The target is a work function of 4.72 eV for MnRh (CsCl type), with a tolerance of 0.01 eV. We vary the thickness of a film with (110) faces and compute each setting with PBEsol in GPAW. We restrict the calculations to the settings 6.3, 8.5, 10.6 and 12.7 Å, since the setup admits no others.

At 10.6 Å, the first calculation yields 4.66 eV.

The result falls short of the target. We test 6.3 Å to learn which way the value moves and get 4.71 eV.

The value falls within the tolerance. We stop the search.